What share of Pd replaced by Rh brings the Poisson's ratio of Pd (fcc) to 0.3041? We accept anything within 0.0050 and find it with PBEsol calculations in VASP. The list of possible settings is short: 0, 25, 50, 75 and 100 %. Nothing outside that list can be run.

We begin at 25 %, which gives 0.3443. The value is above the target, and one point doesn't show us the direction. A second run at 75 % gives 0.2945. Now the target is bracketed by 25 % and 75 %. The next run is at 50 %, in between, and it gives 0.3174. There is no setting left to try. Between 50 % and 75 %, which are neighbours, the result passes 0.3041, but both runs fall outside the tolerance. We report 75 % as the closest, with 0.2945, and note that a straight line between the two results gives about 65 %.